Calculations with PET-OMat-S in UPET were used to determine at which biaxial strain in the (010) plane the volume per atom of ScNbSn4 (F222) comes to 22.4 Å³, within 0.1 Å³. Runs are available at 0, +1, +2 and +3 % and at no other settings, which means the setting in question can only be one of these.

The initial run is made at +2 % and gives 23.1 Å³. It is known that stretching a crystal usually gives it more volume. With the current value too high, this pointed the search toward 0 %, and the run there gave 22.4 Å³. Since the value is within the tolerance, the search ends at this run, having used two runs in total.